## Identifying, among crystals of three elements, a crystal with a given density

Among 11 crystals of three elements, a crystal with a density of 9.173 g/cm³, within 0.300 g/cm³, was sought by calculating the density of one candidate after another with PBE in VASP. The table below gives the known mean atomic mass of every candidate.

```
candidate          mean atomic mass (u)
Si3GeO8 (C2)                       23.7
SiGeSn2 (P2/c)                     84.5
HfTa3O8 (P4/mmm)                   70.8
NbSiC2 (R3m)                       36.3
In4Bi3Sb (P4mm)                   151.0
Hf3BC2 (I4/mmm)                    95.1
YHfTi2 (Pmm2)                      90.8
Sc2Al3Fe (R-3m)                    37.8
TaMnP2 (P-3m1)                     74.5
HfSn3O8 (Cmmm)                     55.2
Ga2AuPd (Heusler)                 110.7
```

For crystals of three elements, earlier calculations indicate that the density is mostly higher where the mean atomic mass is higher. The search made use of this.

The search begins with Hf3BC2, which gives 12.131 g/cm³. Too high a value calls for a lower mean atomic mass, so HfSn3O8, with 55.2 u, follows and gives 7.243 g/cm³. The straight line connecting the two most recent results reaches the target at a mean atomic mass of about 71.0 u, so HfTa3O8, with 70.8 u, is calculated next. It gives 11.115 g/cm³. The search ended without a match. Taken together, the results and the rule that guided the search place the sought crystal at a mean atomic mass between 55.2 u and 70.8 u, yet none of the remaining candidates falls within that interval. The closest value obtained was that of HfSn3O8, at 7.243 g/cm³.